### Setting the volume per atom of Y2GaInN4 (P-42m) through the choice of biaxial strain in the (100) plane

The aim is the biaxial strain in the (100) plane that brings the volume per atom of Y2GaInN4 (P-42m) to 16.122 Å³, within 0.010 Å³. Calculations with PBE in Quantum ESPRESSO 7.5 answer this. Calculations are available only at -1.5, -0.75, 0, +0.75 and +1.5 %.

Starting at -0.75 %, the result is 15.971 Å³. 0 % is chosen next because the value is too low and stretching a crystal usually gives it more volume. It gives 16.049 Å³. From a straight line through the last two results, the target lies at about +0.70 %. We run at +0.75 %, the nearest setting available, and obtain 16.117 Å³. The result matches the target of 16.122 Å³ within tolerance, and no further runs are needed.